We need the strain along [001] under uniaxial stress that brings the volume per atom of Al4Sb2AsP (Cm) to 25.391 Å³, within 0.040 Å³. Runs are made with PBEsol in VASP. Results can be obtained only for -3, -1.5, 0, +1.5 and +3 %.

Run 1 at 0 % gives 25.203 Å³. The last result was too low. The next step follows because stretching a crystal usually gives it more volume. It is +1.5 %, which gives 25.382 Å³. The target was 25.391 Å³. This result is within the tolerance, so the search stops.